Determination of the share of Te replaced by Se required for a target lattice parameter c in Bi4Te3 (C2/m)

For Bi4Te3 (C2/m), the share of Te replaced by Se required to bring the lattice parameter c to 13.538 Å, within 0.030 Å, was established by a series of PBE+D3(BJ) calculations with VASP 6.6.1. The available settings are restricted to 0, 16.7, 66.7, 83.3 and 100 %.

A first run at 0 % gave 14.110 Å. The first run sat at the edge of the available settings and exceeded the target. The search therefore moved inward to 16.7 %, where the result was 14.032 Å. A further step in the same direction was taken to 83.3 %, because the previous one had fallen short. This gave 13.530 Å. This is within the tolerance, and the search was therefore ended. Exactly 13.538 Å would be reached at approximately 82.2 %, as estimated by interpolation between the runs.

The table below gives all of the preceding runs, arranged in the order of their execution.

```
share replaced (%),c (Å)
0,14.110
16.7,14.032
83.3,13.530
```